### Which of the films with (10-10) faces has the wanted surface energy

The target is a surface energy of 2.303 J/m², with a tolerance of 0.070 J/m². The candidates are 10 films with (10-10) faces. The surface energy comes from PBEsol calculations in GPAW, one crystal at a time.

The table lists the mean nearest-neighbour distance of each candidate, taken from earlier calculations.

```
candidate           crystal structure    film  mean nearest-neighbour distance (Å)
BN(10-10)                    wurtzite   8.8 Å                                 1.50
Co2Cu(10-10)                    P-3m1   4.3 Å                                 2.33
Li3P(10-10)                  P6_3/mmc   7.3 Å                                 2.33
MnNiTe2(10-10)                  P-3m1  10.4 Å                                 2.60
LiTlGe(10-10)                  P6_3mc  15.6 Å                                 2.74
Sc2Al3InN6(10-10)                P31m  14.8 Å                                 1.93
AlInO3(10-10)                P6_3/mmc   5.6 Å                                 1.90
ZnSe(10-10)                  wurtzite  13.8 Å                                 2.40
PtSn(10-10)                 NiAs type  10.7 Å                                 2.70
AlGa3In2As6(10-10)               P31m   6.1 Å                                 2.48
```

For films with (10-10) faces, the surface energy mostly falls as the mean nearest-neighbour distance rises. Earlier results show this. The choice of the next candidate follows it.

1. MnNiTe2(10-10) is calculated first. It gives 0.548 J/m².
2. This is too low. A crystal with a smaller mean nearest-neighbour distance is next: BN(10-10), with 1.50 Å. It gives 2.282 J/m².

This crystal is the one sought. The search ends.